Finding the share of Os replaced by Fe that gives In3Os (P4_2/mnm) the wanted volume per atom

The task was to determine the share of Os replaced by Fe that brings the volume per atom of In3Os (P4_2/mnm) to 21.78 Å³ within 0.10 Å³. I used r2SCAN in VASP for this. The calculations can only be carried out at 0, 25, 50 and 100 %, so the answer is limited to these settings.

The starting point was 100 %, where the result was 20.86 Å³. 25 % was tried next, because the first run, made at the end of the range of settings, gave a value that was too low and left candidates on one side only. It gave 22.32 Å³.

Drawing a straight line through the last two results, one arrives at about 53 %. The closest setting available is 50 %, and it gave 21.85 Å³. As this is within the tolerance, no further runs were needed. The search took three runs in total.